Searching crystals that contain titanium for a wanted static permittivity

Which of these 13 crystals that contain titanium has a static permittivity of 49, within 2? We calculate the static permittivity for one candidate at a time, using LDA in VASP. Here is the band gap for each candidate, as found in earlier calculations:

| candidate | structure | band gap (eV) |
|---|---|---|
| BaSrTiSnO6 | F-43m | 3.14 |
| TiO2 | I4_1/amd | 2.04 |
| Ca2ZrTiS2O4 | I4mm | 2.16 |
| Sr2TiSnO6 | Fm-3m | 3.22 |
| Hf2TiSiO8 | I-4m2 | 3.78 |
| Sc2TiSiO7 | Cm | 4.13 |
| Sr2TiSnO6 | I4/m | 3.20 |
| TiO2 | P4_2/mnm | 1.81 |
| Ca2TiSnO6 | I4/m | 3.30 |
| Sr2HfTiO6 | I4/m | 2.76 |
| MgTiO3 | R-3 | 3.59 |
| TiO2 | Pbcn | 2.62 |
| TiO2 | P3_121 | 3.42 |

Earlier results tell us something useful about crystals that contain titanium: when the band gap is larger, the static permittivity is mostly lower. This guides which candidate we pick.

We start with BaSrTiSnO6. Its static permittivity comes out as 38.

We are below the target, which points to a smaller band gap. The next candidate is TiO2 (Pbcn), with a band gap of 2.62 eV, and it gives 57.

Following a straight line through the two latest results, we want a band gap near 2.84 eV. Sr2HfTiO6, with 2.76 eV, is the closest one left. It gives 50.

We have found our crystal, so the search is finished.